Target: band gap of 3.224 eV, within 0.100 eV, among 11 crystals of space group R32. Method PBE, program FLEUR, one candidate per run. Geometries: relaxed earlier with PBEsol.

Already available for all candidates is the mean atomic mass:

```
candidate  mean atomic mass (u)
In5Sn                    115.47
ZnSnO3                    46.42
W3P2C                    104.25
ZrCdO3                    50.33
LiTa2AgO6                 57.27
ZnSiO3                    28.29
Lu2YScO6                  57.98
AlInSe3                   75.74
CaHfAl2O6                 36.85
Hg5Sb                    187.45
Ta2NbC3                   81.81
```

Earlier results for crystals of space group R32 show that those with a higher mean atomic mass mostly have a smaller band gap. This trend, which holds for crystals of space group R32, was used to guide the choice.

Starting with Ta2NbC3, a band gap of 0.000 eV is obtained. Since the result is too low, ZnSiO3 follows, its mean atomic mass being lower at 28.29 u. It gives 3.285 eV. This crystal is the one sought, and the search ends here.